**Adjusting the strain along [0001] under uniaxial stress to set the mean nearest-neighbour distance of Ga3In3As2N4 (P3m1)**

In this section, the strain along [0001] under uniaxial stress was sought at which the mean nearest-neighbour distance of Ga3In3As2N4 (P3m1) reached 2.166 Å to within 0.001 Å. The runs were made with PBEsol in VASP 6.6.1. Calculations could be performed at 0, +0.75, +1.5 and +2.25 %, and at these settings alone.

At 0 %, the first calculation yielded 2.154 Å. Because stretching a crystal usually moves its atoms apart, and the value up to this point was too low, +1.5 % was taken as the next setting. It yielded 2.162 Å.

A straight line through the last two runs reached the target at about +2.25 %. The nearest available setting was +2.25 %, which gave 2.166 Å. With this value inside the tolerance, the search was complete after three runs.

The complete record of runs, in the order in which they were made, is given in the following table.

| strain (%) | mean nearest-neighbour distance (Å) |
|---|---|
| 0 | 2.154 |
| 1.5 | 2.162 |
| 2.25 | 2.166 |